### Search over biaxial strain in the (010) plane for a chosen net spin moment per atom of AlCo (Cm)

At which biaxial strain in the (010) plane does the net spin moment per atom of AlCo (Cm) come to 0.138 μB, within 0.005 μB? This was answered with PBEsol calculations in VASP. Runs were possible only at -2, -1, 0, +1 and +2 %.

Run 1 was made at +2 % and gave 0.165 μB.
An initial value above the target, obtained at the limit of the range, left settings on only one side to try. Next was +1 %: 0.135 μB.
This was within the tolerance, and the search for 0.138 μB ended after two runs.